I look for the share of Ge replaced by Si that gives AlGaGeO5 (Pc) a lattice parameter c of 9.9701 Å, within 0.0100 Å. Method: MACE-MPA-0, run in MACE. My choice is limited to 0, 25, 50, 75 and 100 %.

I start at 50 %. It gives 10.0499 Å.

The value is too high, and one run gives no direction. Second run at 75 %: 9.9765 Å. That is within the tolerance, so I stop here.